**Ta2O5 (I4/mmm): band gap against pressure**

Question: at which pressure does the band gap of Ta2O5 (I4/mmm) reach 1.710 eV, within 0.007 eV? We answer this with PBEsol calculations in GPAW 26.7.0. Runs can be done at 0, 2.5, 5 and 7.5 GPa and nowhere else. Any answer has to come from one of these settings.

Starting point: 0 GPa. This gives 1.575 eV. The opening run used one end of the settings. Its value is below what we want. Only the settings on one side can help now. With 2.5 GPa, the result is 1.619 eV. Drawing a straight line through the last two results gives about 7.7 GPa. The next run is at 7.5 GPa, the nearest option. The result is 1.715 eV. The target is met at 7.5 GPa, which gives 1.715 eV. The search took three runs.